# Searching crystals of three elements for a target mean nearest-neighbour distance

Task: find which of 11 crystals of three elements has a mean nearest-neighbour distance of 2.62 Å within 0.03 Å, calculating the mean nearest-neighbour distance with PBE in VASP for one candidate at a time.

Each candidate's mean atomic mass is known beforehand and given below.

<table>
<tr><th>candidate</th><th>mean atomic mass (u)</th></tr>
<tr><td>HfTiS4 (I-4m2)</td><td>59.1</td></tr>
<tr><td>NbMoO4 (P2_1/c)</td><td>42.1</td></tr>
<tr><td>InCuAu (Cmcm)</td><td>125.1</td></tr>
<tr><td>HfAl4C4 (P-3m1)</td><td>37.2</td></tr>
<tr><td>PrClO (P4/nmm)</td><td>64.1</td></tr>
<tr><td>NaDyS2 (R-3m)</td><td>62.4</td></tr>
<tr><td>TaNbRe2 (P2/m)</td><td>161.6</td></tr>
<tr><td>Ag4Pt3Ir (P-6m2)</td><td>151.1</td></tr>
<tr><td>HfSi3C4 (P3m1)</td><td>38.8</td></tr>
<tr><td>RbNa3O2 (P6/mmm)</td><td>31.1</td></tr>
<tr><td>VRuO4 (Cmmm)</td><td>36.0</td></tr>
</table>

Among crystals of three elements, a higher mean atomic mass has mostly gone with a larger mean nearest-neighbour distance in earlier results, and the choice follows this.

The first run, for HfSi3C4, gives 1.93 Å.

Below the target, so a higher mean atomic mass is needed: InCuAu, at 125.1 u, gives 2.77 Å.

Too high, hence PrClO, with mean atomic mass 64.1 u, which is lower. It gives 2.62 Å.

The result meets 2.62 Å within the tolerance, and this crystal is the one looked for.